### A screen of crystals that contain oxygen for a chosen volume per atom

We search 14 crystals that contain oxygen for one with a volume per atom of 17.090 Å³ to within 0.400 Å³, running AM05 calculations in Quantum ESPRESSO one candidate at a time.

For every candidate, the mean atomic mass is already known and listed here.

```
candidate  structure  mean atomic mass (u)
LuYO3           P3m1                    62
BiVO4       I4_1/amd                    54
Ca3SnO         Pm-3m                    51
CO2           P3_121                    15
SiO2          rutile                    20
ZnCdSi2O6         R3                    33
LiInO         P4/mmm                    46
BaTiO3           R3m                    47
BaAg2O2        P-3m1                    77
YAlO3            R32                    33
Na2TaNbO6     P4/mmm                    42
Y2MgO4        I4/mmm                    38
HgO        rock salt                   108
LaLuO3          P3m1                    72
```

Earlier results give us a hint for crystals that contain oxygen. Those whose mean atomic mass is higher mostly have a volume per atom that is larger, so we pick candidates with that in mind.

Our first calculation is for LiInO, and it gives a volume per atom of 13.360 Å³.

The value falls short, so we look for a higher mean atomic mass. BaAg2O2 has 77 u and gives 16.852 Å³.

That meets the target of 17.090 Å³, and this crystal is the one we were after.